## Screening chlorine-doped crystals by change in volume per atom

Using VASP with PBEsol, we calculate the change in volume per atom of 11 chlorine-doped crystals, one at a time, looking for a value of 3.2 % within 0.2 %.

Earlier calculations have already provided the distance to the site's neighbours for all the candidates, which are listed here.

| candidate | crystal structure | defect | mean distance to neighbours (Å) |
|---|---|---|---|
| Zn3SeS2 | P3m1 | Cl-doped, cell of 24 atoms | 2.54 |
| BaZrO3 | I4/mcm | Cl-doped, cell of 30 atoms | 2.50 |
| Zr3TiN4 | P4/mmm | Cl-doped, cell of 32 atoms | 2.47 |
| Pb2CBr2O3 | P4/mbm | Cl-doped, cell of 32 atoms | 3.50 |
| PtSnTe2S2 | Cm | Cl-doped, cell of 24 atoms | 2.74 |
| ZrO2 | P4_2/nmc | Cl-doped, cell of 24 atoms | 2.42 |
| ZnCdO2 | P3m1 | Cl-doped, cell of 36 atoms | 2.54 |
| Cd2TeSe | P3m1 | Cl-doped, cell of 36 atoms | 2.85 |
| CuAgS | Pnma | Cl-doped, cell of 24 atoms | 2.69 |
| KBe2BO3F2 | R32 | Cl-doped, cell of 36 atoms | 2.04 |
| TiN | rock salt | Cl-doped, cell of 32 atoms | 2.37 |

To guide the choice, we rely on earlier results for chlorine-doped crystals: where the distance to the site's neighbours is larger, the change in volume per atom is mostly smaller.

The first candidate is Cl-doped ZrO2, whose change in volume per atom comes out at 7.6 %. The value lies above the target, and the next choice is therefore Cl-doped Cd2TeSe, with a larger distance to the site's neighbours of 2.85 Å. Its result is 1.2 %. The last two results, joined by a straight line, point to a distance to the site's neighbours near 2.72 Å. We therefore try Cl-doped PtSnTe2S2 (2.74 Å), the nearest remaining candidate, and obtain −1.2 %. The rule of thumb fails here: Cl-doped PtSnTe2S2 lies further from the target than before. The distance to the site's neighbours is not all that counts, and the search continues. To bring the value up, we pick a crystal with a smaller distance to the site's neighbours: Cl-doped Zr3TiN4, at 2.47 Å. This gives 3.2 %. That matches the target of 3.2 % within the tolerance, and the search is complete after four runs.